Sought is the biaxial strain in the (100) plane that brings the mean nearest-neighbour distance of InTlSeS (P4/mmm) to 2.975 Å, to within 0.001 Å, as calculated with PW91 in SIESTA 5.4.2. The setting must be one of 0, +1.2, +2.4 and +3.6 %, as no other runs are possible.

The first run, at 0 %, gives 2.952 Å. Here the value is too low. It is known that stretching a crystal usually moves its atoms apart, so +2.4 % is chosen next. The run gives 2.971 Å.

The value moved toward the target without reaching it. Going further, to +3.6 %, gives 2.975 Å. That result is close enough to the target of 2.975 Å, and the search stops after three runs.

The table below collects every run from the steps above, in the order they were carried out.

```json
[
  {"strain (%)": 0, "mean nearest-neighbour distance (Å)": 2.952},
  {"strain (%)": 2.4, "mean nearest-neighbour distance (Å)": 2.971},
  {"strain (%)": 3.6, "mean nearest-neighbour distance (Å)": 2.975}
]
```